At which pressure does the minimum direct gap of KLaSn2O6 (P4/mmm) reach 2.303 eV, within 0.040 eV? You answer this with PBE calculations in the unnamed code. You can run the calculation only at 0, 2.5, 5, 7.5 and 10 GPa.

Run one uses 0 GPa and returns 1.712 eV. Since the first run sits at an end of the available range and falls short of the target, the search continues on the one side that is left. The next run uses 5 GPa and gives 2.099 eV. A straight line through the last two runs reaches the target at about 7.6 GPa. The nearest available setting is 7.5 GPa, which gives 2.280 eV. The value is within the tolerance, and the search ends after three runs.